### Target mean nearest-neighbour distance of CsPbBr3 (cubic perovskite): scan over share of Br replaced by I

The task was to find the share of Br replaced by I at which the mean nearest-neighbour distance of CsPbBr3 (cubic perovskite) reached 3.2090 Å, within 0.0040 Å. This was answered with calculations using SCAN in VASP. The available settings were 0, 16.7, 66.7, 83.3 and 100 %, and no runs were made at other values.

The first run, at 66.7 %, gave 3.3049 Å. Because the value was too high and one run could not tell the direction, the next run was placed at 16.7 %. It gave 3.2172 Å. The last step went the right way but not far enough, so the next run was made further on, at 0 %. It gave 3.1947 Å. The search ended without a match. Between 0 % and 16.7 %, which are neighbours among the available settings, the result crossed 3.2090 Å, yet neither value was close enough. Of the two, 16.7 % was closer with 3.2172 Å. Interpolating linearly gave an estimate of about 11 %.